The biaxial strain in the (001) plane at which the Debye temperature of LiBO2 (I-42d) reaches 1067.29 K within 0.50 K is sought. It is determined by PBEsol calculations with Quantum ESPRESSO. Calculations can be carried out only at -0.75, 0, +0.75 and +1.5 %.

The calculation at 0 % yields 1073.28 K. Since the result is too high and one run does not show the direction, -0.75 % is tried next. The result is 1076.48 K.

Linear estimation from the last two runs gives about +1.40 %. The run is made at +1.5 %, the closest available, with the result 1067.38 K. Since the target is reached within the tolerance, the search is complete.